The target is a bulk modulus of 99 GPa, with a tolerance of 6 GPa. We compute candidates from 12 crystals that contain titanium one after the other, using PET-MAD-S 1.6 in UPET. For each candidate, the formation energy is known from earlier calculations. The table lists these values.

```
candidate	structure	formation energy (eV/atom)
Zr3TiN2	Pm	-1.409
TiVSiGe	Pm	-0.330
TiW2CN2	P-6m2	-0.859
Ti3NbSi8	Cm	-0.529
TiAg3	Imm2	0.146
TiWPC	P-6m2	-0.699
Ti3CN2	Cmmm	-1.705
TiNbGeC	R3m	-0.717
ZrHf2TiN4	I-4m2	-1.931
TiTaN2	P-6m2	-1.641
TiNb4C2N3	R3m	-1.106
Ti6AuIr	Pm-3	-0.519
```

Among crystals that contain titanium, a higher formation energy has mostly gone together with a lower bulk modulus in earlier results, and the search makes use of this. We start with Ti3CN2. The calculation gives 252 GPa. To lower the result, we pick TiVSiGe, whose formation energy is higher at -0.330 eV/atom. The calculation gives 132 GPa. A straight line through the two latest results points to a formation energy near 0.048 eV/atom. Of the candidates left, TiAg3 (0.146 eV/atom) fits best. It gives 101 GPa. That is within the tolerance, so the search has found its crystal.